# How the pressure sets the maximum zone-centre phonon frequency without LO shift of InCuSe2 (P-4m2)

This section asks which pressure gives InCuSe2 (P-4m2) a maximum zone-centre phonon frequency without LO shift of 209.6 cm⁻¹, within 0.5 cm⁻¹. Each run is a PET-MAD-S 1.6 calculation in UPET. Runs are only possible at the following settings: 0, 0.5, 1, 1.5 and 2 GPa.

At 0 GPa, the starting point, the result is 204.7 cm⁻¹.

With the first run already at an end of the range and its value too low, there was just one direction left to go. Moving that way to 0.5 GPa gave 207.0 cm⁻¹.

A linear estimate from the last two results puts the target near 1.07 GPa. We therefore run at 1 GPa, the closest available setting, and obtain 209.3 cm⁻¹.

That is within the tolerance, so the search stops here.